For CdS (wurtzite), which pressure gives a minimum direct gap of 1.17 eV within 0.01 eV? Calculations with PBEsol in Quantum ESPRESSO 7.5 answer this. Runs are possible at 0, 1, 2 and 4 GPa only.

First run, at 2 GPa: 1.11 eV. That is too low. One run does not show which way to go, so a second run is made at 4 GPa. It gives 1.17 eV. This falls within the tolerance, and the search is done.